**Finding the pressure that gives Mg2Cd2TeS3 (Pmmm) the mean nearest-neighbour distance we want**

The question was at which pressure the mean nearest-neighbour distance of Mg2Cd2TeS3 (Pmmm) reaches 2.618 Å, within 0.004 Å. I answered it with AM05 calculations in SIESTA. The setup allows runs at 0, 2, 4 and 8 GPa, but not at any other setting.

First I tried 0 GPa and got 2.695 Å. With the current value too high, and given that pressure usually brings the atoms closer together, the sensible next step was 2 GPa. It produced 2.672 Å. From a linear estimate through the last two runs, the target should be at about 6.7 GPa. At 8 GPa, the nearest available setting, the result was 2.616 Å. With that, the target of 2.618 Å is met within the tolerance, and the search is done.